Among 13 crystals that contain aluminium, the search looks for one with a minimum direct gap of 1.297 eV (within 0.100 eV). Each candidate is calculated separately with LDA in VASP 6.6.1.

The search uses the mean atomic mass of each candidate, already known and given in this table.

\begin{tabular}{lr}
\hline
candidate & mean atomic mass (u) \\
\hline
AlIn2Sb3 (P3m1) & 103.65 \\
Al2SbAs (R3m) & 62.66 \\
AlGa2InAs4 (Amm2) & 72.62 \\
Al4Se3S (P3m1) & 47.11 \\
Al5BPN5 (P3m1) & 20.56 \\
Al2Se3 (R-3c) & 58.18 \\
Al5SbAs2P2 (R3m) & 46.85 \\
AlGa2InP4 (Amm2) & 50.64 \\
TaAlGe2O6 (Fm-3m) & 44.92 \\
LaLuAl2O6 (P-3m1) & 46.38 \\
AlB2N3 (P3m1) & 15.10 \\
ZnAlInO4 (R3m) & 38.74 \\
AlAs (Pa-3) & 50.95 \\
\hline
\end{tabular}

Among crystals that contain aluminium, earlier results suggest that the minimum direct gap mostly falls as the mean atomic mass rises. The search uses this to choose the next candidate. For the first candidate, AlB2N3, the calculation gives 4.082 eV. That is above the target. The next candidate therefore has a higher mean atomic mass: Al2SbAs, at 62.66 u, which gives 0.431 eV. Drawing a straight line through the last two points gives a mean atomic mass of roughly 51.38 u for the target, and the nearest remaining candidate, AlAs (50.95 u), yields 0.354 eV. Contrary to the rule of thumb, AlAs moved the result away from the target. The mean atomic mass alone does not decide the outcome, and the search goes on. To bring the result up, the search picks a crystal with a lower mean atomic mass: TaAlGe2O6 (44.92 u). It gives 1.995 eV. By a linear estimate from the last two results, the target corresponds to a mean atomic mass near 47.48 u. The closest remaining candidate is Al4Se3S (47.11 u), which yields 2.094 eV. Against the rule of thumb, the result moved away from the target with Al4Se3S. The mean atomic mass does not account for everything, so the search goes on. To bring the result down, the search picks a crystal with a higher mean atomic mass: AlGa2InP4 (50.64 u). It gives 1.287 eV. This crystal meets the target of 1.297 eV, which ends the search.